### Which of the crystals that contain hafnium has the wanted formation energy?

In this part we want to find which of 16 crystals that contain hafnium has a formation energy of -0.34 eV/atom, within 0.06 eV/atom. The formation energy is calculated for one candidate at a time with PET-MAD-S 1.6 in UPET 0.3.1. From earlier calculations we already know the mean nearest-neighbour distance for every candidate. These values are shown here:

| candidate | mean nearest-neighbour distance (Å) |
|---|---|
| HfMo2N3 (P-6m2) | 2.2074 |
| Zr3Hf4C3N4 (I4mm) | 2.2797 |
| HfTa5C6 (P-3m1) | 2.2366 |
| HfTi5N6 (P-6m2) | 2.1376 |
| Hf3TaNb2C6 (P-3m1) | 2.2596 |
| Zr3HfN4 (P4/mmm) | 2.2647 |
| HfTi3P3C (R3m) | 2.4080 |
| HfRe2 (P6_3/mmc) | 2.7268 |
| HfWC2 (P4/mmm) | 2.2275 |
| ZrHfTi2N2 (P2_1) | 2.1408 |
| Zr2HfTi2N5 (R-3m) | 2.2043 |
| HfTi2NbN4 (P4mm) | 2.1157 |
| ZrHfC2 (I4_1/amd) | 2.3307 |
| Hf2Ti2NbC5 (Imm2) | 2.2133 |
| HfRuC (P-62m) | 2.3629 |
| HfPdGe (P4/nmm) | 2.6088 |

To pick candidates, we used a trend from earlier results for crystals that contain hafnium. There, a larger mean nearest-neighbour distance mostly comes with a higher formation energy.

1. The first candidate is HfTa5C6, and its formation energy comes out as -0.81 eV/atom.
2. This is too low, so next we tried a crystal with a larger mean nearest-neighbour distance: HfRuC, whose mean nearest-neighbour distance is 2.3629 Å. It gives -0.41 eV/atom.
3. From a straight line through the last two results, the target lies at a mean nearest-neighbour distance of about 2.3850 Å. The nearest candidate left is HfTi3P3C, with 2.4080 Å, giving -1.13 eV/atom.
4. With HfTi3P3C the value moved the wrong way, even though the rule of thumb said otherwise. The mean nearest-neighbour distance alone does not settle it, so we went on. Since the value is too low, we pick HfPdGe, whose mean nearest-neighbour distance is larger at 2.6088 Å. The calculation gives -0.32 eV/atom.

This crystal fits the target of -0.34 eV/atom, and the search ends after four runs.